Question: for which share of S replaced by Se is the lattice parameter a of LiGaS2 (R3m) equal to 3.8951 Å, within 0.0100 Å? I settle it with calculations at the PBEsol level in GPAW 26.7.0. Runs are only possible at 0, 25, 50, 75 and 100 %.

At 25 % I obtain 3.8325 Å. This is too low, and one run does not tell me which way to go, so I try 0 %. It gives 3.7910 Å.

That moved away from the target. I turn back and run at 50 %, which gives 3.8942 Å. The result lies within the tolerance, and I end the search.